The question is at what biaxial strain in its plane the minimum direct gap of WMoSe4 (single layer) equals 1.494 eV, give or take 0.010 eV. Each run is an LDA calculation in PySCF. All structures had been relaxed with PBEsol before these calculations. Calculations can be done at 0, +1, +2 and +3 % and at no other setting.

We start at 0 % and get 1.543 eV. We started at the end of the range, and the result came out too high. That leaves settings on one side only. Next is +2 %, which gives 1.416 eV. The last two runs, joined by a straight line, point to about +0.8 %. So the next run is at +1 %, the nearest setting available, and it gives 1.491 eV. This meets the target, and we stop.